The target is a density of states near the Fermi level of 0.261 states/eV per atom, within 0.010 states/eV per atom. There are 16 crystals that contain gold to choose from. Each is calculated in turn with HSE06 in VASP. The structures used here were relaxed with r2SCAN before these calculations were made.

The candidates and their known mean atomic masses are listed below.

```
candidate           mean atomic mass (u)
NbAu2 (P6/mmm)                     162.3
CaAuSb (P6_3mc)                    119.6
MgAl2AgAu2 (P-3m1)                  96.7
AuSn (NiAs type)                   157.8
Au3BiTe4 (C2/m)                    163.8
AlAuSe2 (R3m)                       95.5
MgAuP (P4/nmm)                      84.1
Au4TeSe5 (I4/m)                    131.0
Mg2AuN (R3m)                        64.9
Ba2CuAuAs2 (P-6m2)                 114.2
ScAuSi (P-6m2)                      90.0
InAu3 (Cu3Au type)                 176.4
Au2GeSe3 (Imm2)                    117.2
AuSn4 (Ccce)                       134.4
AuPt3 (Cmmm)                       195.6
Au3BiS4 (C2/m)                     116.0
```

For crystals that contain gold, earlier results link the mean atomic mass and the density of states near the Fermi level. A higher mean atomic mass mostly means a higher density of states near the Fermi level. The choice of candidates follows this rule.

We start with Au3BiTe4, which gives 0.237 states/eV per atom.

Since the value is too low, we move to a higher mean atomic mass. The candidate is InAu3 (176.4 u), which gives 0.257 states/eV per atom.

InAu3 gives 0.257 states/eV per atom and meets the target. The search took two runs.